# Target formation energy among crystals of space group R32

The search covers 12 crystals of space group R32 and looks for a formation energy of -1.909 eV/atom within 0.100 eV/atom. Each candidate is calculated in turn with SevenNet-0 in SevenNet. The following volumes per atom come from earlier calculations on the candidates.

| candidate | volume per atom (Å³) |
|---|---|
| CaAl2SnO6 | 10.26 |
| KLiNb2O6 | 12.59 |
| V3Cr3Si2 | 12.17 |
| Co2Ru3Mo3 | 13.85 |
| AlIn3O6 | 12.06 |
| LaScAl2O6 | 10.50 |
| CoNi2Rh3 | 12.75 |
| SrZrAl2O6 | 10.50 |
| GaAg3O3 | 15.31 |
| InBiO3 | 15.10 |
| TiAlO3 | 9.71 |
| Zr3O | 18.28 |

Earlier results for crystals of space group R32 indicate that those with a larger volume per atom mostly have a higher formation energy, and the search uses this.

Starting with GaAg3O3, the result is -0.497 eV/atom.

Next, with a smaller volume per atom: V3Cr3Si2 (12.17 Å³), giving -0.510 eV/atom.

Since the value is too high, the next candidate is TiAlO3, whose volume per atom is smaller (9.71 Å³). Result: -2.924 eV/atom.

Too low. A candidate with a larger volume per atom is next, AlIn3O6 (12.06 Å³), which gives -1.909 eV/atom.

AlIn3O6 gives -1.909 eV/atom, which meets the target of -1.909 eV/atom. The search took four runs.